**Looking among films with (0001) faces for a set maximum atomic spin moment**

Aim: among 14 films with (0001) faces, find one with a maximum atomic spin moment of 1.86 μB, within 0.09 μB. Candidates are calculated one by one with PBE in Quantum ESPRESSO.

The table lists the mean nearest-neighbour distance for each candidate, taken from earlier calculations.

```
candidate       crystal structure                     film  mean nearest-neighbour distance (Å)
Fe3CoNi(0001)                   –   8 Å, Ni at the surface                                 2.38
NiIr2(0001)                     –  13 Å, Ir at the surface                                 2.58
CoCuAu(0001)                    –  13 Å, Au at the surface                                 2.52
FeCo2(0001)             CdI2 type                   18.5 Å                                 2.49
NiRhIr(0001)                    –  13 Å, Rh at the surface                                 2.57
Fe3CoPd(0001)                   –   8 Å, Pd at the surface                                 2.44
Co(0001)                      hcp                   10.1 Å                                 2.45
NiPdIr(0001)                    –  13 Å, Pd at the surface                                 2.59
CoCu2(0001)                     –  13 Å, Cu at the surface                                 2.52
Mg2MnAu(0001)                   –   8 Å, Mn at the surface                                 2.71
Zr2Ti9Sn(0001)                  –   7 Å, Zr at the surface                                 2.87
Ti9In2Sn(0001)                  –   7 Å, In at the surface                                 2.88
Fe3CoPt(0001)                   –   8 Å, Pt at the surface                                 2.44
FeCoPt(0001)                    –  12 Å, Pt at the surface                                 2.50
```

In earlier results for films with (0001) faces, the maximum atomic spin moment was mostly smaller where the mean nearest-neighbour distance was larger. This rule, limited to films with (0001) faces, informs the selection.

1. For NiRhIr(0001), the first candidate, the maximum atomic spin moment is 0.70 μB.
2. Too low. The next candidate should have a smaller mean nearest-neighbour distance, so Fe3CoPt(0001) (2.44 Å) is tried. It gives 2.87 μB.
3. Joining the last two points with a straight line gives a mean nearest-neighbour distance near 2.50 Å. FeCoPt(0001), with 2.50 Å, is nearest among the rest and gives 2.76 μB.
4. That is too high, so next comes a crystal with a larger mean nearest-neighbour distance: CoCuAu(0001), at 2.52 Å. It gives 1.80 μB.

This is the crystal in question, and the search ends.